The task is to find, among 13 crystals that contain carbon, one with a density of 8.8 g/cm³, give or take 0.3 g/cm³. Candidates are calculated one by one with PBEsol in SIESTA.

What we do know beforehand is the mean atomic mass of every candidate, as follows.

```json
[
  {"candidate": "Na6CS (Pmmm)", "mean atomic mass (u)": 22.75},
  {"candidate": "NbAlC (P4/nmm)", "mean atomic mass (u)": 43.97},
  {"candidate": "Ta4NbWCN5 (Pm)", "mean atomic mass (u)": 90.22},
  {"candidate": "VWCN (P2/m)", "mean atomic mass (u)": 65.20},
  {"candidate": "Hf2Nb4C5 (C2)", "mean atomic mass (u)": 71.70},
  {"candidate": "Ti3CN2 (Immm)", "mean atomic mass (u)": 30.60},
  {"candidate": "Zr2HfC3 (I4/mmm)", "mean atomic mass (u)": 66.16},
  {"candidate": "TiC (P6_3mc)", "mean atomic mass (u)": 29.94},
  {"candidate": "Ta2Si3C5 (R3m)", "mean atomic mass (u)": 50.62},
  {"candidate": "TiCrC (R3m)", "mean atomic mass (u)": 37.29},
  {"candidate": "HfNb5C5 (Cm)", "mean atomic mass (u)": 63.92},
  {"candidate": "ZrSi6Ge2C5 (R3m)", "mean atomic mass (u)": 33.22},
  {"candidate": "Zr2Si3C5 (R3m)", "mean atomic mass (u)": 32.68}
]
```

Earlier results for crystals that contain carbon show that those with a higher mean atomic mass mostly have a higher density as well, which helps to guide the choice. We start with TiCrC, which gives 5.6 g/cm³. Too low, so we turn to a higher mean atomic mass, choosing Ta2Si3C5 (50.62 u), which gives 7.1 g/cm³. A straight line through the last two results puts the target at a mean atomic mass of about 65.73 u. The nearest of the remaining candidates is Zr2HfC3, at 66.16 u, and it gives 8.7 g/cm³. With that result, the search has found its crystal, after three runs.